# Which strain along [001] under uniaxial stress gives BeS (zinc blende) the wanted minimum direct gap

I want to know at which strain along [001] under uniaxial stress the minimum direct gap of BeS (zinc blende) reaches 5.46 eV, within 0.01 eV. I answer this with PBEsol+D3(BJ)-ATM calculations in the unnamed plane-wave code. The available runs cover -3, -2, -1 and 0 % and nothing in between.

The run at 0 % comes out at 5.56 eV. My first run used a setting at one end of the available range, and the value came out too high. That left only the settings on one side. I ran -1 % next, and it gave 5.51 eV. Drawing a straight line through the last two results puts the target at about -2.0 %. At -2 %, the nearest setting I can use, the result is 5.45 eV. This lies close enough to the target of 5.46 eV, and I stopped after three runs.